A search is made among 16 crystals of space group Cmcm for a density of 6.156 g/cm³, within 0.300 g/cm³. One candidate at a time is calculated, with MACE-MPA-0 in MACE 0.3.16.

The mean atomic mass of each candidate is already known and is listed below.

```
candidate  mean atomic mass (u)
NaMgPO3                      21
Cu3Ag3Pt                    101
ZrTiGe                       71
LiTaO3                       47
CoRu                         80
Si3Ge                        39
TlPbI3                      158
Li4TiO4                      16
Ba2SrO3                      68
CsLuCdSe3                   110
ZrSn2                       110
VTe                          89
BaPdS2O                      65
MgVO3                        25
BaZr2SnO6                    53
TaB                          96
```

The choice was guided by earlier results for crystals of space group Cmcm: where the mean atomic mass is higher, the density is mostly higher as well. NaMgPO3 is calculated first. Its density comes out as 2.736 g/cm³. Too low. Next comes BaPdS2O, whose mean atomic mass is higher (65 u). Result: 5.162 g/cm³. The last two results, joined by a straight line, point to a mean atomic mass of about 83 u. Nearest among those left is CoRu (80 u), which gives 10.749 g/cm³. Linear estimate: a mean atomic mass of about 68 u. Nearest remaining candidate: Ba2SrO3, at 68 u. Result: 5.582 g/cm³. A straight line through the last two results puts the target at a mean atomic mass of about 69 u. Of those left, ZrTiGe comes nearest (71 u) and gives 6.394 g/cm³. This crystal matches the target, so the search is stopped. Total: five runs.